Target: a density of 11.49 g/cm³ for NiPtSi (half-Heusler), within 0.05 g/cm³. Setting to vary: pressure. Each value is calculated with revPBE in GPAW. The available settings are 0, 5, 10, 15 and 20 GPa. No other values can be run.

Starting at 0 GPa gives 10.41 g/cm³. We try 5 GPa next, because the value is too low and pressure raises the density. The run gives 10.71 g/cm³. A straight line through the last two runs reaches the target at about 18.0 GPa. The nearest available setting is 20 GPa. It gives 11.46 g/cm³. This is within the tolerance. The search ends after three runs.